The aim is to find, among 9 crystals of three elements, a crystal whose effective electron mass is 0.34 mₑ to within 0.02 mₑ. Candidates were calculated one after another using PBE in VASP.

The table below gives, for each candidate, the band gap obtained in earlier calculations.

```json
[
  {"candidate": "HfSi2O6 (C222)", "band gap (eV)": 5.0},
  {"candidate": "NaBS2 (R3m)", "band gap (eV)": 0.6},
  {"candidate": "Ag2CO3 (P-1)", "band gap (eV)": 1.1},
  {"candidate": "Sc3Al2N5 (Immm)", "band gap (eV)": 0.5},
  {"candidate": "Rb2SnCl6 (P4/mnc)", "band gap (eV)": 2.6},
  {"candidate": "GaIn2P3 (Cmc2_1)", "band gap (eV)": 0.8},
  {"candidate": "LiAg3I4 (C2/m)", "band gap (eV)": 1.2},
  {"candidate": "Ba3CaH8 (Pm-3m)", "band gap (eV)": 0.6},
  {"candidate": "ZrHf2O6 (C222)", "band gap (eV)": 4.5}
]
```

The selection is guided by earlier results for crystals of three elements: in these, a larger band gap mostly goes with a larger effective electron mass.

The value obtained for NaBS2, the starting candidate, is 0.20 mₑ. As the result falls short of the target, the search moves to a larger band gap. The next candidate, LiAg3I4 (1.2 eV), yields 0.34 mₑ. Since the value is within the tolerance, this crystal is identified as the one sought, and no further candidates need to be examined.